**Tuning the mean nearest-neighbour distance of SiGe2SnO8 (P-1) by biaxial strain in the (001) plane**

At which biaxial strain in the (001) plane does the mean nearest-neighbour distance of SiGe2SnO8 (P-1) reach 1.8517 Å, within 0.0009 Å? Calculations with CHGNet 0.3.0 in the chgnet package answer the question. Calculations are available only at -1, 0, +1 and +2 %.

Starting at 0 %, the result is 1.8584 Å. The value found up to this point is too high. Stretching a crystal usually moves its atoms apart, so the search moves to −1 %, where the result is 1.8520 Å. The result is within the tolerance, and with that the search is complete after two runs.